The aim was to find the thickness of a film with (11-20) faces at which KBrO3 (R3m) has an electron affinity of 2.590 eV, to within 0.006 eV, using PBEsol calculations in the unnamed code. The available runs are restricted to 8.9, 11.8, 14.8 and 17.8 Å, and intermediate settings were not computed.

The search began at 8.9 Å, where the value is 2.436 eV. With the first run at an extreme setting giving too low a value, there was only one way to go, and 14.8 Å was run next, giving 2.586 eV. At 14.8 Å we obtain 2.586 eV, close enough to 2.590 eV, and the search is complete after two runs.